## Finding the share of Si replaced by As at which Ti2Si3Ge (C2) reaches a chosen lattice parameter c

This part asks at which share of Si replaced by As the lattice parameter c of Ti2Si3Ge (C2) comes to 4.959 Å, with a tolerance of 0.002 Å. To answer this, calculations were run with PBE in Quantum ESPRESSO. No settings other than 0, 5.56, 8.33 and 16.67 % can be used in the calculations.

Starting at 16.67 %, the calculated value is 4.985 Å.

Since the first result was too high and it came from the setting at the very end of the range, the search had to move in the only direction left. This led to 5.56 %, which gave 4.959 Å. This result is close enough to the target of 4.959 Å, and the search stops after two runs.